## Which of the crystals that contain phosphorus has the wanted Young's modulus

This search goes through 9 crystals that contain phosphorus to find one with a Young's modulus of 80.36 GPa within 5.00 GPa. Candidates are calculated one by one using SevenNet-0 in SevenNet.

From earlier calculations we already know the formation energy of every candidate. The values are collected here:

```
candidate,structure,formation energy (eV/atom)
Al2Ga4Sb3P3,P-4m2,-0.27
ZrCoP,half-Heusler,-0.88
Ta2NbP3,Amm2,-0.91
Ga4AsP3,Cm,-0.41
TaNbAs2P2,Cm,-0.56
AlGa3InP5,Imm2,-0.42
AsP2N5,Cm,0.03
In5AsP4,Imm2,-0.22
In5SbAs2P2,R3m,-0.18
```

Within crystals that contain phosphorus, earlier results link the two properties. Crystals with a higher formation energy mostly have a lower Young's modulus, and we pick the next candidate with this in mind.

Our first candidate, ZrCoP, gives a Young's modulus of 118.97 GPa. To bring the result down, we choose TaNbAs2P2, whose formation energy of -0.56 eV/atom is higher. Its result is 116.31 GPa. That is too high, so we move to a crystal with a higher formation energy: Ga4AsP3, at -0.41 eV/atom. It gives 78.20 GPa. This crystal meets the target of 80.36 GPa within the tolerance, so we stop after three runs.